### Finding the biaxial strain in the (001) plane that gives BaSrRu2O6 (P4/mmm) a wanted volume per atom

Our aim is to tune the biaxial strain in the (001) plane until the volume per atom of BaSrRu2O6 (P4/mmm) equals 12.43 Å³ within 0.02 Å³, with every step computed using PBE in VASP. In answering it, we can draw only on calculations at -4.5, -3, -1.5 and 0 %, the settings at which runs are possible.

A first calculation at 0 % returns 12.89 Å³. The result up to this point is too high. It is known that stretching a crystal usually gives it more volume, so the setting has to be shifted accordingly, and with -1.5 % the calculation gives 12.62 Å³. Drawing a straight line through the two latest results, we expect the target near -2.6 %. We therefore run at -3 %, the closest setting available, and obtain 12.48 Å³. That step was in the right direction but too small, and a run further along at -4.5 % yields 12.42 Å³. Since this is within the tolerance, no further runs are needed, and the search ends after four runs.